Tuning the minimum direct gap of InS (Pnnm) through the biaxial strain in the (100) plane

At which biaxial strain in the (100) plane does the minimum direct gap of InS (Pnnm) reach 1.444 eV, within 0.020 eV? We answer this with calculations using PBE+D2 in Quantum ESPRESSO. Structure relaxation was done separately, with PBE. The calculations can be done only at 0, +1.2, +2.4 and +3.6 %.

A first run at +3.6 % gives 1.399 eV. The first run used the setting at one end of the range, and its result was too low. Only settings on one side of it are left. The next run uses +1.2 %. It gives 1.600 eV. One result at +1.2 % and one at +3.6 % enclose the target. The next setting, +2.4 %, lies between them. It gives 1.505 eV. Here the target of 1.444 eV lies between two neighbouring settings, +2.4 % and +3.6 %. Neither of their results is within the tolerance. Of the two, +3.6 % comes closest, at 1.399 eV. Interpolating linearly, the target would be met at about +3.1 %.